# Tuning the mean nearest-neighbour distance of PtRh (P4/mmm) by thickness of a film with (110) faces

Target: a mean nearest-neighbour distance of 2.672 Å for PtRh (P4/mmm), within 0.001 Å. Setting varied: thickness of a film with (110) faces. Method: PBEsol in VASP. For this question, the choice is limited to 5.8, 7.7, 9.6 and 11.6 Å, since those are the only settings at which runs are possible.

Run 1 is at 11.6 Å and yields 2.684 Å.

Starting from an extreme setting, the first result was too high. Settings on that side are exhausted by definition, so we move inward to 9.6 Å. The result there is 2.677 Å.

The last change helped but fell short. Pushing on to 5.8 Å yields 2.669 Å.

Between 5.8 Å and 9.6 Å the value crosses the target, so we run at 7.7 Å and get 2.672 Å.

That meets the target within the tolerance, which ends the search after four runs.